Target maximum zone-centre phonon frequency without LO shift among crystals of three elements

We look among 10 crystals of three elements for a maximum zone-centre phonon frequency without LO shift of 414.2 cm⁻¹ within 20.0 cm⁻¹, calculating one candidate after another with r2SCAN in VASP 6.6.1. Earlier calculations give the volume per atom of each candidate:

```
candidate,volume per atom (Å³)
Hf3SnO8 (Cmmm),10.707
Sr3SnO (Pm-3m),27.363
B2PN (R3m),8.798
Mg2CdBi2 (P-3m1),28.729
NbSiAs (P4/nmm),16.174
GaIn2N3 (Immm),11.643
YInN2 (I4_1/amd),13.732
AlInP2 (R3m),22.971
In3Sb2P (I-4m2),31.839
VFeBi (half-Heusler),17.064
```

The choice is guided by earlier results for crystals of three elements: a larger volume per atom mostly means a lower maximum zone-centre phonon frequency without LO shift. The first run, for B2PN, gives 987.4 cm⁻¹. Too high. Next is Mg2CdBi2, whose volume per atom is larger (28.729 Å³). Result: 207.1 cm⁻¹. The last two results, joined by a straight line, point to a volume per atom near 23.439 Å³. AlInP2, at 22.971 Å³, comes nearest and gives 423.8 cm⁻¹. AlInP2 gives 423.8 cm⁻¹ and meets the target. Total: three runs.